**Finding the pressure at which MgO (rock salt) reaches a target band gap**

Finding the pressure at which the band gap of MgO (rock salt) is 5.08 eV, within 0.08 eV, took several PBEsol calculations in the unnamed code, which I describe below. Bear in mind that the calculations can be set up at -2, -1, 0, 0.9, 2.1, 4.5, 9, 15, 22.5 and 30 GPa and at no other settings.

The first run, at 0 GPa, gave 4.62 eV. It was too low, and without a second point I had no idea which way to go, so I ran 2.1 GPa as well, giving 4.75 eV. A linear estimate from the last two runs gives roughly 7.43 GPa, and since 9 GPa is the nearest available setting, I ran that and obtained 5.13 eV. Since this lies within the tolerance, the search was complete after three runs.

Here are all the runs I just described, in the order I made them:

| pressure (GPa) | band gap (eV) |
|---|---|
| 0 | 4.62 |
| 2.1 | 4.75 |
| 9 | 5.13 |